Goal: among 10 crystals that contain bromine, one with a minimum direct gap of 0.45 eV, within 0.05 eV. I run PBE+D3(BJ) in GPAW 26.7.0 on the candidates one after the other.

I collected the formation energy of the candidates from earlier calculations:

| candidate | structure | formation energy (eV/atom) |
|---|---|---|
| Rb5PBr2 | P4/mmm | -0.918 |
| MgGeBr6 | R3 | -1.090 |
| YTaBr2Cl6 | P1 | -1.720 |
| ZrAsBr | P3m1 | -1.017 |
| HfTiAs2Br2 | Pm | -0.882 |
| LiInI2Br2 | P2/m | -1.183 |
| In2SbBr | Cm | -0.248 |
| VInP2Br2 | Pm | -0.315 |
| LiAuIBr | P3m1 | -0.772 |
| GaCuBr4 | P2/m | -0.750 |

For crystals that contain bromine, earlier results suggest that when the formation energy is higher, the minimum direct gap is mostly smaller. That guides my next pick.

The first candidate is LiInI2Br2, and its minimum direct gap comes out as 1.67 eV.

Too high. I moved to VInP2Br2, whose formation energy is higher (-0.315 eV/atom), and got 0.45 eV.

Close enough to 0.45 eV. This is the one.